## ScTaO4 (I-4m2): finding the strain along [100] under uniaxial stress that gives a chosen minimum direct gap

We want to find the strain along [100] under uniaxial stress at which ScTaO4 (I-4m2) has a minimum direct gap of 4.428 eV, allowing a tolerance of 0.005 eV. The calculations use HSE06 in VASP. The geometries were taken from an earlier relaxation with r2SCAN. The calculations are restricted to the following settings: -3, -1.5, 0, +1.5 and +3 %.

A first calculation at -3 % gives a value of 4.485 eV. With the first run at the extreme setting and its value too high, there is no room to move outward. The search proceeds with -1.5 % and obtains 4.476 eV. Since the result is closer but still short of the target, we continue to 0 %, which yields 4.469 eV. Going further in the same direction, to +1.5 %, gives 4.428 eV. The result is close enough to the target of 4.428 eV, and the search stops after four runs.

The table below lists all runs described above, in the order in which they were made.

| strain (%) | minimum direct gap (eV) |
|---|---|
| -3 | 4.485 |
| -1.5 | 4.476 |
| 0 | 4.469 |
| 1.5 | 4.428 |